# Looking through films with (100) faces for the required ionisation energy

The task is to find, among 11 films with (100) faces, a crystal whose ionisation energy is 8.749 eV to within 0.200 eV. Each candidate is calculated separately using Quantum ESPRESSO 7.5 with PBE. Here are the known values of the band gap for the candidates, taken from earlier calculations.

| candidate | crystal structure | film | band gap (eV) |
|---|---|---|---|
| GeSe2(100) | Fdd2 | 6.9 Å | 1.14 |
| Al5As2P3(100) | – | 8 Å, As at the surface | 1.35 |
| LiNO2(100) | Imm2 | 9.9 Å | 2.57 |
| TiO2(100) | Pbcn | 6.9 Å | 2.52 |
| SrAgSeF(100) | P4/nmm | 10.5 Å | 0.67 |
| Al2Ga3P5(100) | I-4m2 | 5.8 Å | 0.51 |
| SiO2(100) | rutile | 4.2 Å | 4.66 |
| Ga5SbP4(100) | Imm2 | 8.0 Å | 1.18 |
| SiGe2(100) | C2/m | 6.0 Å, H-capped | 1.47 |
| TiBrCl(100) | P4/nmm | 4.6 Å | 0.32 |
| CaMgH4(100) | P2_1/m | 17.3 Å | 2.52 |

To choose the next candidate, I relied on earlier results for films with (100) faces: in these, a larger band gap mostly comes with a higher ionisation energy.

First I calculated Al5As2P3(100), and the ionisation energy is 5.591 eV. The value is below the target. I therefore chose SiO2(100), with its larger band gap of 4.66 eV, and got 8.879 eV. This is the crystal I was looking for, so the search ends after two runs.